Which of 11 crystals that contain selenium has a density of states near the Fermi level of 0.798 states/eV per atom, within 0.030 states/eV per atom? Candidates are calculated one at a time with rSCAN using GPAW 26.7.0. The input structures had been relaxed with PBEsol. The mean atomic masses of all candidates are known in advance. They are shown below.

| candidate | mean atomic mass (u) |
|---|---|
| KNi2Se2 (I4/mmm) | 63 |
| BiSbSe3 (C2/m) | 114 |
| ZrTiSe4 (I-4m2) | 76 |
| CoSe (NiAs type) | 69 |
| Ni2TeSe (P-6m2) | 81 |
| NiSe (rock salt) | 69 |
| Cu2SeBr (R3m) | 71 |
| CuBiSe2 (R3m) | 108 |
| Co3Se4 (C2/m) | 70 |
| ScSe (rock salt) | 62 |
| KVSe2 (R3m) | 62 |

Candidates are chosen with one trend in mind. In earlier results for crystals that contain selenium, those with a higher mean atomic mass mostly show a lower density of states near the Fermi level.

Candidate one is BiSbSe3. Its calculated density of states near the Fermi level is 0.059 states/eV per atom.

This is too low. So a crystal with a lower mean atomic mass is next: Co3Se4, with 70 u. It gives 0.460 states/eV per atom.

The last result is too low. A lower mean atomic mass should help, so KVSe2 (62 u) is calculated. It gives 0.983 states/eV per atom.

The last two results, joined by a straight line, suggest a mean atomic mass of about 65 u. KNi2Se2 is nearest among those left, at 63 u. It gives 1.042 states/eV per atom.

This goes against the rule of thumb. KNi2Se2 moved the result away from the target. Factors other than the mean atomic mass play a part. A candidate with a higher mean atomic mass was needed because the result was too high. CoSe, with 69 u, gave 0.800 states/eV per atom.

This crystal meets the target. No further candidates were checked.